**Matching a wanted effective electron mass among crystals of space group P3m1**

The search covers 13 crystals of space group P3m1. The goal is an effective electron mass of 0.08 mₑ, within 0.02 mₑ. One by one, candidates get an mBJ calculation in VASP 6.6.1. The structures themselves were not relaxed here. That was done before, with r2SCAN. Earlier calculations give the minimum direct gap of each candidate. The table lists them.

| candidate | minimum direct gap (eV) |
|---|---|
| Cd4Te2SeS | 1.34 |
| Cd2Hg2SeS3 | 1.19 |
| HgPbS2 | 1.67 |
| YScAlN3 | 2.37 |
| Mg2ZnO3 | 3.79 |
| Zn4CdS5 | 2.81 |
| LaYIn2O6 | 3.07 |
| ZnHgTeSe | 0.52 |
| HgCdTe2 | 0.61 |
| Al2GaB3N6 | 4.60 |
| MgZnCd2S4 | 2.97 |
| ZnCdTe2 | 1.87 |
| Zn4SiGeO8 | 4.24 |

The choice follows a trend seen in earlier results for crystals of space group P3m1. In these crystals, the effective electron mass mostly rises with the minimum direct gap. A larger minimum direct gap usually means a larger effective electron mass. Zn4CdS5 comes first. It gives 0.39 mₑ. Too high. ZnHgTeSe has a smaller minimum direct gap, namely 0.52 eV, so it comes next. It gives 0.09 mₑ. So the search has found its crystal. It took two runs.